The goal is a mean nearest-neighbour distance of 2.170 Å for W5MoN6 (Pmm2), within 0.001 Å. We vary the shear strain between [010] and [001] and calculate each setting with PBE in SIESTA 5.4.2. Only 0, +0.75, +1.5 and +2.25 % are available as settings for the runs.

Our first run uses 0 % and returns 2.175 Å. We begin at the edge of the range and get a value that is too high. This leaves one direction open, so we continue with +1.5 % and obtain 2.170 Å. This meets the target of 2.170 Å within the tolerance, which ends the search after two runs.